# Screening sheets that contain tellurium by ionisation energy

The goal here is to find, among 12 sheets that contain tellurium, a crystal with an ionisation energy of 5.03 eV, within 0.02 eV. Each candidate is calculated separately with PBEsol+D3(BJ) in GPAW 26.7.0. Before these calculations, the structures had been relaxed with another method, PBE+D3(BJ). Earlier calculations give the band gap for every candidate, as shown in the following table.

```
candidate             form  band gap (eV)
Bi2Sb4Te6Se3      2 layers            0.5
Sb2Te2Se          3 layers            0.2
BiSbTe3           3 layers            0.4
Bi2TeSe2          2 layers            0.7
Sb2Te3        single layer            0.8
GaTe              2 layers            0.8
Bi3SbTe6          2 layers            0.5
Ga4TeSe3          2 layers            1.2
Bi2Te3            2 layers            0.6
Ga3Te2Se          2 layers            1.2
BiSb3Te5Se    single layer            0.7
Bi4Sb2Te9     single layer            0.9
```

Earlier results for sheets that contain tellurium show that those with a larger band gap mostly have a higher ionisation energy. We use this to guide the choice of the next candidate.

The first candidate is Ga4TeSe3, with an ionisation energy of 5.25 eV. Too high. The next choice is Bi4Sb2Te9, with a smaller band gap of 0.9 eV, and it yields 5.02 eV. That is close enough to 5.03 eV, and the search among the crystals is complete.